**Searching among crystals that contain yttrium for a target effective hole mass**

Which of 16 crystals that contain yttrium has an effective hole mass of 2.56 mₑ, within 0.09 mₑ? To answer this, candidates are calculated one after another with PBEsol in the unnamed plane-wave code. The minimum direct gap of each candidate is known from earlier calculations and is listed in the table below.

| candidate | structure | minimum direct gap (eV) |
|---|---|---|
| YAl2InN4 | P-42m | 1.85 |
| Y2ScInN4 | Cm | 1.30 |
| LiYO2 | P6_3/mmc | 3.36 |
| Y3ScAl4In4N12 | P3m1 | 1.69 |
| RbY2CuS4 | Cmcm | 1.04 |
| YScTa2O8 | Cm | 3.89 |
| KYPdO3 | Imm2 | 0.90 |
| YSc4InN6 | Pm | 0.46 |
| YScIn2N4 | R-3m | 1.93 |
| YAlO3 | cubic perovskite | 3.41 |
| Y2GaInO6 | P-6m2 | 2.64 |
| YSc2In2N5 | R3m | 1.67 |
| Y3ScGa2N6 | Cm | 1.74 |
| Y3Sc2GaN6 | C2/m | 0.43 |
| YNbO4 | P-4m2 | 2.11 |
| YScAl2O6 | I-42m | 3.02 |

The next candidate was chosen using a trend from earlier results for crystals that contain yttrium: a larger minimum direct gap mostly goes with a larger effective hole mass.

The first candidate is YSc2In2N5, and its effective hole mass comes out as 0.41 mₑ.

Since the value is too low, the next candidate is YScTa2O8, with a larger minimum direct gap of 3.89 eV. Its result is 2.70 mₑ.

From a straight line through the last two results, the target should lie at a minimum direct gap of about 3.75 eV. YAlO3, at 3.41 eV, is the nearest of those left and gives 0.73 mₑ.

The search ends here without a match. After three runs, the results and the search rule place the minimum direct gap of the wanted crystal between 3.41 eV and 3.89 eV, but no remaining candidate falls in that interval. YScTa2O8 came closest at 2.70 mₑ.